## Screening crystals with the half-Heusler structure for a wanted elastic constant C11

Search over 13 crystals with the half-Heusler structure for an elastic constant C11 of 127 GPa within 6 GPa. Method: PET-OMat-S in UPET, one candidate per run. From earlier calculations, the candidates have the following formation energies.

| candidate | formation energy (eV/atom) |
|---|---|
| InAgAu | -0.1046 |
| HfNiSn | -0.6340 |
| VWSi | 0.5901 |
| VRuSi | -0.2580 |
| ZrNiGe | -0.7703 |
| ZrPdGe | -0.7792 |
| ZrPtGe | -1.0109 |
| MgAgN | 0.2125 |
| HfMoSi | 0.3795 |
| TiCoAs | -0.8351 |
| CoCuPt | 0.4447 |
| TaGaPt | -0.5829 |
| AlCuAg | 0.1002 |

Among crystals with the half-Heusler structure, a higher formation energy has mostly gone with a lower elastic constant C11 in earlier results, and the choice follows this.

For TaGaPt, tried first, the elastic constant C11 comes out at 223 GPa.

To come down, the search turns to a higher formation energy: MgAgN (formation energy 0.2125 eV/atom) yields 172 GPa.

The result is too high. CoCuPt, with the higher formation energy of 0.4447 eV/atom, follows and gives 148 GPa.

Above the target, so a higher formation energy is needed: VWSi, at 0.5901 eV/atom, gives 123 GPa.

This crystal is therefore the answer, found after four runs.